Screening of crystals of space group Fm-3m for a target density of states near the Fermi level

A density of states near the Fermi level of 1.41 states/eV per atom, within 0.01 states/eV per atom, is the target for a search among 8 crystals of space group Fm-3m. The calculations use SCAN in GPAW, one candidate after another. The table gives the mean nearest-neighbour distance of the candidates, known from earlier calculations.

```
candidate,mean nearest-neighbour distance (Å)
Li3Pb,2.88
Li3In,2.87
Cu3Sb,2.66
NaLi3,3.20
Ba3Sb,3.78
LaMg3,3.25
Li3Cd,2.86
Li3Zn,2.76
```

Earlier results for crystals of space group Fm-3m show that those with a larger mean nearest-neighbour distance mostly have a higher density of states near the Fermi level. This guides the choice among the candidates.

1. Starting with NaLi3, the result is 0.44 states/eV per atom.
2. This is too low, so the next candidate has a larger mean nearest-neighbour distance: Ba3Sb, at 3.78 Å. It gives 1.41 states/eV per atom.

This is the crystal that was looked for, and the search stops here.